The task is to find the biaxial strain in the (001) plane that gives ZrTi3O8 (P-4m2) a volume per atom of 12.275 Å³, to within 0.020 Å³. The runs use PBE in VASP. Calculations are available only at the following settings: -2.4, -1.2, 0, +1.2 and +2.4 %.

A first calculation at 0 % yields 12.414 Å³. The value so far is too high. Since stretching a crystal usually gives it more volume, the next run moves to -2.4 %, which gives 12.244 Å³.

The results at -2.4 % and 0 % enclose the target. A run at -1.2 % gives 12.323 Å³. No setting meets the tolerance. The target of 12.275 Å³ lies between the results for the neighbouring settings -2.4 % and -1.2 %, but neither is close enough. The nearer one is -2.4 %, with 12.244 Å³. A straight line between the two results reaches the target at about -1.9 %.